### Finding the share of Ga replaced by Al that gives ZnGa4CdO8 (F-43m) a chosen formation energy

I tried to determine the share of Ga replaced by Al at which ZnGa4CdO8 (F-43m) reaches a formation energy of -1.962 eV/atom, allowing a deviation of 0.040 eV/atom. All runs were done with PBEsol in Quantum ESPRESSO. Only 0, 25, 50, 75 and 100 % could be used as settings in my runs.

For a starting point I chose 50 %. This gave -2.178 eV/atom.

The first result was too low. To see which direction would bring it up, I also calculated at 75 % and got -2.382 eV/atom.

A straight line through the last two runs reaches the target at about 24 %. The nearest setting I could use was 25 %, and it gave -1.977 eV/atom.

That is close enough to the target of -1.962 eV/atom, and the search ended after three runs.